Calculations in VASP 6.6.1 with PBE+D3(BJ) are used here. They should find the biaxial strain in the (0001) plane at which PtO2 (CdI2 type) reaches an electronic permittivity of 9.578, within 0.090. Only a limited set of settings is available. It consists of 0, +1.2, +2.4 and +3.6 %.

At 0 %, the first run gives 8.566.

At the end of the range, the first run gave a value that is too low. That leaves settings on one side only. Next is +2.4 %, which gives 9.577. This is within the tolerance. The search ends.